There are 12 films with (10-10) faces that contain aluminium to choose from. We want a surface energy of 0.6 J/m², with a tolerance of 0.1 J/m². LAMMPS 22 Jul 2025 computes one candidate at a time with EAM. The mean nearest-neighbour distance of every candidate is known from earlier calculations. It is shown below.

```
candidate,crystal structure,film,mean nearest-neighbour distance (Å)
Al3Ni2(10-10),P-3m1,10.5 Å,2.417
Al2Ni(10-10),P-3m1,12.0 Å,2.431
Al2Cu(10-10),CdI2 type,9.8 Å,2.534
Al3Cu(10-10),P-3m1,9.7 Å,2.563
AlAg(10-10),R-3m,5.1 Å,2.739
Al3CoNi2(10-10),P-3m1,14.0 Å,2.430
Al(10-10),hcp,9.9 Å,2.730
TiAl(10-10),P-3m1,10.2 Å,2.786
ZrAl2(10-10),P6_3/mmc,9.2 Å,2.783
MgAl(10-10),R-3m,9.6 Å,2.799
AlNi(10-10),R-3m,3.9 Å,2.445
Al2Co(10-10),P-3m1,4.8 Å,2.493
```

Among films with (10-10) faces that contain aluminium, a larger mean nearest-neighbour distance mostly goes with a lower surface energy. Earlier results show this. We use it to pick the next candidate.

We start with TiAl(10-10). The result is 1.1 J/m². This is too high. So a crystal with a larger mean nearest-neighbour distance comes next. That is MgAl(10-10), with a mean nearest-neighbour distance of 2.799 Å. It gives 0.6 J/m². The result meets 0.6 J/m². So this crystal is the answer.